At what biaxial strain in the (001) plane does the mean nearest-neighbour distance of AlGaIn4As6 (Cm) reach 2.532 Å within 0.002 Å? Runs with PBEsol in VASP 6.6.1 settle this. Calculations are available only at -1.6, -0.8, 0, +0.8 and +1.6 %, so the answer must be chosen from these settings.

The search begins at +0.8 % with a value of 2.561 Å. Because stretching a crystal usually moves its atoms apart, a value that is too high calls for a move to 0 %. That setting gives 2.553 Å. A straight line through the two latest results gives about -2.10 % for the target. The nearest available setting, -1.6 %, yields 2.533 Å. This agrees with the target of 2.532 Å within the tolerance, so the search ends after three runs.